Searching crystals of space group R3m for a chosen minimum direct gap

The search ran over 13 crystals of space group R3m, looking for a minimum direct gap of 0.88 eV within 0.10 eV. Candidates were calculated one after another with HSE06 in the unnamed plane-wave code. The structures we used had already been relaxed with PBE, a different method from the one used here. For every candidate the mean atomic mass was on hand from the start, listed in the table below.

```
candidate    mean atomic mass (u)
Mg2ZnGeO4                    31.3
ZrHf2SnO8                    57.9
SiC3                         16.0
Al5P3N2                      25.6
Si9Ge                        32.5
Al2Ga2SbAs3                  67.5
SiGe3                        61.5
GaIn3As2P2                   78.2
ZnS                          48.7
Si4GeC5                      24.5
AlInP2                       50.9
GaIn4P5                      68.4
Ga5As4P                      67.9
```

Earlier results for crystals of space group R3m showed that those with a higher mean atomic mass mostly had a smaller minimum direct gap. We used that to guide the choice.

1. First up was Mg2ZnGeO4. Its minimum direct gap was 3.22 eV.
2. The value was too high. Next came SiGe3, a crystal with a higher mean atomic mass (61.5 u), and it gave 0.90 eV.

That matched 0.88 eV, which made this the crystal we had been after.